Setting the pressure so that ZnS (zinc blende) has the required elastic constant C11

The elastic constant C11 of ZnS (zinc blende) is to be brought to 136 GPa, within 2 GPa, by choosing the pressure. Each run is a PBEsol calculation in VASP. Only 0, 2.5, 5, 7.5 and 10 GPa may be used as settings for the runs.

At 0 GPa the result is 107 GPa.

Since the first run was already at an end of the range and came out too low, all remaining settings lie on one side. 2.5 GPa is next and gives 118 GPa.

Linearly, the target would lie at about 6.6 GPa. The closest setting available is 7.5 GPa. It gives 136 GPa.

The result agrees with the target of 136 GPa within the tolerance, so no further runs are needed.